Our task is to find, among 8 arsenic-doped crystals, a crystal with a substitution energy of 0.486 eV, within 0.060 eV. Each candidate gets its own PBE+D3(BJ) calculation in the unnamed code. Earlier calculations tell us the change in volume per atom of all the candidates. Let us write them down.

| candidate | crystal structure | defect | change in volume (%) |
|---|---|---|---|
| MoS2 | P6_3/mmc | As-doped, +0.75% biaxial strain in the (0001) plane, cell of 24 atoms | -1.3 |
| Hf2Sn2Se3S5 | Cm | As-doped, cell of 24 atoms | -1.6 |
| NaAlTe2 | Amm2 | As-doped, cell of 36 atoms | -1.6 |
| In4Se3S | P3m1 | As-doped, cell of 32 atoms | -0.7 |
| PtSnSe3S | P3m1 | As-doped, cell of 24 atoms | -1.8 |
| GaS | R-3m | As-doped, +2.4% biaxial strain in the (0001) plane, cell of 64 atoms | -0.7 |
| Mo4TeSe4S3 | Cm | As-doped, cell of 24 atoms | -1.7 |
| WMoSe4 | P-6m2 | As-doped, cell of 24 atoms | -0.9 |

Here the change in volume per atom helps us. For arsenic-doped crystals, earlier results show that a larger change in volume per atom mostly means a higher substitution energy, so we pick candidates accordingly. We start with As-doped Hf2Sn2Se3S5, and its substitution energy comes out at 2.688 eV. Too high. We move to a smaller change in volume per atom and take As-doped PtSnSe3S, whose change in volume per atom is -1.8 %. It gives 0.446 eV. As-doped PtSnSe3S gives 0.446 eV, which meets the target of 0.486 eV after two runs.